Workflow record: minimum direct gap of NaNbS2 (P6_3/mmc) controlled by biaxial strain in the (0001) plane

For NaNbS2 (P6_3/mmc), the biaxial strain in the (0001) plane was sought at which the minimum direct gap equalled 1.585 eV to within 0.004 eV. The runs used r2SCAN in Quantum ESPRESSO. These calculations started from structures that had already been relaxed with PBE. Calculations could be carried out only at -2.25, -1.5, -0.75 and 0 %.

The search began at 0 %, which gave 1.496 eV. A value that was too low came from the first run, which had used the setting at the end of the range. The search therefore continued with −0.75 % on the only side left, and this run gave 1.562 eV. The direction was right but the distance too short, so −2.25 % was tried next and gave 1.586 eV. This met the tolerance, and no further runs were needed. In total, three runs were made.